A wanted in-plane stress for Au3Pt2 (R-3m) by adjusting the biaxial strain in the (0001) plane

At which biaxial strain in the (0001) plane does the in-plane stress of Au3Pt2 (R-3m) reach 3.13 GPa, within 0.40 GPa? Runs with EAM in LAMMPS 22 Jul 2025 answer this. Runs are restricted to -2, -1, +1 and +2 %, and the search is confined to these settings.

First, −2 %: the run gives −4.46 GPa.

It is known that more stretching needs more tensile stress. Because the current value is too low, the next run used −1 % and obtained −2.38 GPa.

A straight line through the last two runs reaches the target at about +1.6 %. The nearest available setting, +2 %, gives 3.98 GPa.

With the target between the results at −1 % and +2 %, the run at +1 % follows and gives 2.18 GPa.

The search ends without a match. The target of 3.13 GPa lies between the results for +1 % and +2 %, which are adjacent settings, yet both miss the tolerance. Of the two, +2 % comes closest with 3.98 GPa. Linear interpolation puts the target near +1.5 %.

All runs are collected in the following table in the order they were carried out.

\begin{tabular}{lr}
\hline
strain (\%) & in-plane stress (GPa) \\
\hline
-2 & -4.46 \\
-1 & -2.38 \\
2 & 3.98 \\
1 & 2.18 \\
\hline
\end{tabular}